Task: among 8 crystals of space group P4/mmm that contain palladium, find one with an elastic constant C12 of 45.71 GPa, within 4.00 GPa. The elastic constant C12 is calculated one candidate at a time with HSE06 in the unnamed plane-wave code. Known from earlier calculations, the mean nearest-neighbour distance values of the candidates are as follows.

| candidate | mean nearest-neighbour distance (Å) |
|---|---|
| In4CoPd | 2.6818 |
| InAuPd2 | 2.8359 |
| GaPd5P | 2.5006 |
| Y3Zn2Pd | 3.0599 |
| NiPd2Sn | 2.7596 |
| La2CuPd | 3.1853 |
| In4CuPd | 2.7534 |
| CuPd2Sn | 2.7186 |

Among crystals of space group P4/mmm that contain palladium, those with a larger mean nearest-neighbour distance mostly have a lower elastic constant C12, according to earlier results. The choice follows that.

1. To begin, In4CoPd was calculated. It gives 68.97 GPa.
2. Too high. A crystal with a larger mean nearest-neighbour distance comes next: NiPd2Sn, at 2.7596 Å. It gives 135.06 GPa.
3. The result for NiPd2Sn moved away from the target, against the rule of thumb. Mean nearest-neighbour distance is not all that counts. To bring the value down, the next candidate has a larger mean nearest-neighbour distance: Y3Zn2Pd (3.0599 Å). It returns 51.10 GPa.
4. To bring the value down, the next candidate has a larger mean nearest-neighbour distance: La2CuPd (3.1853 Å). It returns 45.45 GPa.

That matches 45.71 GPa within the tolerance, so this is the crystal.